## Finding the pressure that gives GeSn6C5 (P3m1) a chosen mean nearest-neighbour distance

Which pressure gives GeSn6C5 (P3m1) a mean nearest-neighbour distance of 2.194 Å, within 0.002 Å? We find out by calculation with LDA in VASP. Only the settings 0, 2, 4 and 8 GPa are open to us.

First run: at 0 GPa, the result is 2.205 Å. So far the value is too high. We know that pressure usually brings the atoms closer together. The search therefore moves to 2 GPa. The result is 2.194 Å. This falls within the tolerance. No further runs are needed.